The aim is to find the biaxial strain in its plane at which TaS2 (single layer) has a mean nearest-neighbour distance of 2.448 Å, within 0.001 Å. The runs were made with PBEsol in VASP. Calculations can be run only at the settings -1.6, -0.8, 0, +0.8 and +1.6 %, so the answer has to be taken from among these values.

Starting at −0.8 %, the calculation gives 2.454 Å. It is known that stretching a crystal usually moves its atoms apart. As the value obtained so far is too high, the search moves to −1.6 %, and the result there is 2.448 Å. This is close enough to the target to fall within the tolerance, and the search finishes with two runs.